Screening crystals that contain molybdenum by maximum zone-centre phonon frequency without LO shift

Using MACE-MPA-0 in MACE, we calculate the maximum zone-centre phonon frequency without LO shift of 11 crystals that contain molybdenum one at a time until one lies within 20 cm⁻¹ of 300 cm⁻¹.

The following table gives the volume per atom of the candidates, taken from earlier calculations.

\begin{tabular}{lrr}
\hline
candidate & structure & volume per atom (Å³) \\
\hline
Al2Fe3Mo3 & R-3m & 13.45 \\
TaNbMnMo3 & R3m & 15.87 \\
AlAgPt2Mo12 & P2/m & 15.75 \\
NiMo & Pmma & 13.15 \\
Cr3Mo3CN5 & P3m1 & 9.58 \\
CrMo7N8 & Pmm2 & 9.75 \\
TiMoC2 & P4/mmm & 10.28 \\
HfW3Mo2N6 & P-3m1 & 10.34 \\
HfMoCN & R3m & 11.03 \\
TiMo2 & cubic Laves & 16.68 \\
La2ZnMo3O10 & I-4m2 & 13.71 \\
\hline
\end{tabular}

Earlier results for crystals that contain molybdenum show that those with a larger volume per atom mostly have a lower maximum zone-centre phonon frequency without LO shift. This guides the choice of the next candidate.

We start with Cr3Mo3CN5 and obtain a maximum zone-centre phonon frequency without LO shift of 560 cm⁻¹.

The result exceeds the target. We pick a crystal with a larger volume per atom, La2ZnMo3O10 at 13.71 Å³, and obtain 620 cm⁻¹.

The rule of thumb fails for La2ZnMo3O10, whose result moved away from the target. Since the volume per atom is not the only factor, we keep searching. Since the value is above the target, the next choice is TiMo2, whose volume per atom is larger at 16.68 Å³. The result is 246 cm⁻¹.

The last two results, joined by a straight line, point to a volume per atom near 16.25 Å³. Running TaNbMnMo3, whose volume per atom of 15.87 Å³ is the nearest among those left, gives 226 cm⁻¹.

Against expectation, TaNbMnMo3 moved the result away from the target. The volume per atom alone does not decide, and the search continues. We need a higher value and therefore a smaller volume per atom. The next candidate, AlAgPt2Mo12 (15.75 Å³), yields 291 cm⁻¹.

This crystal meets the target of 300 cm⁻¹, and the search stops here.